We want to find, among 10 crystals of space group P-6, a crystal with a transverse speed of sound of 2.277 km/s, allowing 0.040 km/s either way. The transverse speed of sound is calculated for one candidate after another with SevenNet-0 in SevenNet.

Each candidate's mean atomic mass is known in advance and appears in the table.

| candidate | mean atomic mass (u) |
|---|---|
| LaSmCl6 | 62.7 |
| Hf3Ge3N8 | 61.8 |
| TaNbC2 | 74.5 |
| Ba2ZnS3 | 72.7 |
| Hf2Co12P7 | 61.0 |
| Hf3TaW2N6 | 97.3 |
| HfTaVN3 | 75.4 |
| Ta2Co12P7 | 61.2 |
| Ta3Co3SiGe2 | 99.2 |
| Ti3Co3Si2Ge | 49.9 |

Among crystals of space group P-6, earlier results show that the transverse speed of sound is mostly lower when the mean atomic mass is higher. This guides our choice of candidate. The first candidate is LaSmCl6, and its transverse speed of sound comes out as 2.060 km/s. Too low. The next candidate should have a lower mean atomic mass, so we take Ti3Co3Si2Ge, at 49.9 u, and get 2.860 km/s. A linear estimate from the last two results suggests a mean atomic mass of about 59.2 u. Among the crystals still left, Hf2Co12P7 is nearest, at 61.0 u. Its result is 2.584 km/s. The result is above the target. Following the rule of thumb, we move to a higher mean atomic mass and choose Hf3Ge3N8 (61.8 u), which gives 2.236 km/s. The result is below the target. Following the rule of thumb, we move to a lower mean atomic mass and choose Ta2Co12P7 (61.2 u), which gives 2.297 km/s. This crystal matches the target closely enough, and the search is complete.